At which biaxial strain in the (001) plane does the volume per atom of Sc3Al2InN6 (Cm) come to 10.58 Å³, within 0.02 Å³? We answer this with calculations using PBEsol in the unnamed code. We restrict the calculations to the settings -1.5, -0.75, 0, +0.75 and +1.5 %, since the setup admits no others.

We begin with a run at 0 %. It gives 10.46 Å³. The current value is too low. Since stretching a crystal usually gives it more volume, the search moves to +1.5 %, which gives 10.71 Å³. A straight line through the two latest runs points to about +0.72 %. The closest available setting, +0.75 %, returns 10.59 Å³. With this result inside the tolerance around the target of 10.58 Å³, the search concludes after three runs.